**Screening crystals of space group P3m1 that contain nitrogen for a target elastic constant C13**

Search among 9 crystals of space group P3m1 that contain nitrogen for an elastic constant C13 of 90.1 GPa, tolerance 5.0 GPa. Method: PBEsol in VASP 6.6.1, one candidate per run. Earlier calculations give the formation energy of each candidate:

| candidate | formation energy (eV/atom) |
|---|---|
| ZrHfCN | -1.3436 |
| TaV2CN2 | -0.9426 |
| Hf2NbCN2 | -1.5129 |
| GaIn2N3 | -0.1544 |
| InBSbN | 0.1146 |
| ZnSiN2 | -0.6099 |
| AlSb2P2N | 0.2044 |
| Hf2TiCN2 | -1.6588 |
| TiNbN | -1.2531 |

Earlier results for crystals of space group P3m1 that contain nitrogen show that a higher formation energy mostly goes with a lower elastic constant C13. This guides the choice.

The first run is on Hf2TiCN2. It gives 165.9 GPa.

The result is above target. We move to a higher formation energy and pick ZnSiN2 (-0.6099 eV/atom). Result: 91.3 GPa.

At 91.3 GPa, ZnSiN2 is close enough to 90.1 GPa. The search ends after two runs.